The task is to find, among 13 sheets that contain hafnium, one whose ionisation energy equals 5.760 eV to within 0.050 eV. Candidates are calculated one after another with r2SCAN+D3(BJ), using GPAW.

The table below lists the candidates together with their band gap, as obtained in earlier calculations.

```json
[
  {"candidate": "HfSn2S6", "form": "2 layers", "band gap (eV)": 1.36},
  {"candidate": "ZrHf3Se8", "form": "2 layers", "band gap (eV)": 0.84},
  {"candidate": "ZrHf2TiSe8", "form": "2 layers", "band gap (eV)": 0.46},
  {"candidate": "Zr2HfTiSe8", "form": "2 layers", "band gap (eV)": 0.38},
  {"candidate": "HfPt2S6", "form": "2 layers", "band gap (eV)": 1.53},
  {"candidate": "ZrHfS4", "form": "2 layers", "band gap (eV)": 1.47},
  {"candidate": "Hf3Se5S", "form": "single layer", "band gap (eV)": 1.07},
  {"candidate": "Zr2HfSe6", "form": "2 layers", "band gap (eV)": 0.81},
  {"candidate": "HfSn2Se5S", "form": "single layer", "band gap (eV)": 0.74},
  {"candidate": "Hf4TiSnS12", "form": "2 layers", "band gap (eV)": 0.81},
  {"candidate": "Hf4Se3S5", "form": "2 layers", "band gap (eV)": 1.17},
  {"candidate": "Hf2SnS6", "form": "single layer", "band gap (eV)": 1.45},
  {"candidate": "Hf2TiSe6", "form": "2 layers", "band gap (eV)": 0.30}
]
```

Previous results for sheets that contain hafnium reveal that the band gap and the ionisation energy tend to rise together, those with a larger band gap mostly having a higher ionisation energy. This helps to narrow the search.

The search starts with HfPt2S6, which gives 6.356 eV.

Since the value is too high, the next candidate should have a smaller band gap. Hf3Se5S, with 1.07 eV, gives 6.010 eV.

Linear estimation gives a band gap of about 0.74 eV for the target. Among the candidates left, HfSn2Se5S lies nearest at 0.74 eV, and its result is 6.271 eV.

Here the rule of thumb fails: HfSn2Se5S moves the result away from the target, showing that the band gap does not tell the whole story. The search carries on. With the value above the target, Hf2TiSe6 is chosen for its smaller band gap of 0.30 eV. Its result is 5.676 eV.

The target should lie near a band gap of 0.36 eV, by a straight line through the last two results. Zr2HfTiSe8 has 0.38 eV, the nearest value left. The calculation gives 5.764 eV.

With this value close to 5.760 eV, the search has found its crystal after five runs.